# Finding the biaxial strain in the (0001) plane that gives Ta2C (CdI2 type) a chosen volume per atom

Our task concerns Ta2C (CdI2 type). We look for the biaxial strain in the (0001) plane at which its volume per atom is 13.508 Å³, within 0.040 Å³. The calculations use PET-MAD-S 1.6 and run in UPET 0.3.1. Keep in mind that only a few settings are available. They are -3.6, -2.4, -1.2 and 0 %.

At 0 %, the first calculation yields 13.826 Å³. The current value is too high. Here the physics helps, since stretching a crystal usually gives it more volume. The next setting is therefore -1.2 %. It gives 13.606 Å³. The result got closer to the target. It still has not reached it. We go on to -3.6 % and get 13.168 Å³. The target lies between the results at -3.6 % and -1.2 %. So we try -2.4 %, which lies between them. It gives 13.388 Å³. No setting hits the target this time. The neighbours -2.4 % and -1.2 % give results on either side of 13.508 Å³. Neither is within the tolerance. The nearer one is -1.2 %, at 13.606 Å³. If we join the two results with a straight line, it reaches the target at about -1.7 %.